This search looks for the strain along [0001] under uniaxial stress at which Al3GaO6 (R-3) reaches a band gap of 4.317 eV, within 0.030 eV. I ran the calculations with PBEsol in VASP 6.6.1. In this setup, runs are possible only at -3, -1.5, 0, +1.5 and +3 %.

I started at 0 % and obtained 4.702 eV. With the value too high and only one run done, I chose +1.5 % as a probe. It gave 4.538 eV.

The linear estimate from the two latest runs is +3.5 %. Taking the nearest setting, +3 %, I obtained 4.312 eV. The result lies within the tolerance of the target, so no further runs are needed.

The following table gives each run I performed, in the order in which it was done.

```
strain (%)  band gap (eV)
0                   4.702
1.5                 4.538
3                   4.312
```